Goal: a Young's modulus of 184.55 GPa, within 8.00 GPa, among 8 crystals that contain aluminium. Candidates are run singly with PET-OMat-S in UPET 0.3.1.

Earlier calculations provide the following formation energies for the candidates.

```
candidate           formation energy (eV/atom)
Al2In3As3P2 (R3m)                       -0.319
Al5PtW2 (P4/mmm)                        -0.167
YScAl3N5 (Cm)                           -1.345
Al3NiPtRu (C2/m)                        -0.793
Al2Ga2InSb5 (R3m)                       -0.124
YSc4Al2N7 (Cm)                          -1.623
Hf3Al2W3C4 (P-3m1)                      -0.458
Ti4Al2BiSb (Pmm2)                       -0.183
```

For crystals that contain aluminium, earlier results link a higher formation energy to a lower Young's modulus in most cases. This trend guides which candidate comes next. Candidate one, Al2Ga2InSb5, yields 62.23 GPa. To raise the value, Al3NiPtRu (formation energy -0.793 eV/atom, so lower) is tried: 185.06 GPa. With this result inside the tolerance, this crystal is the answer. The search ends.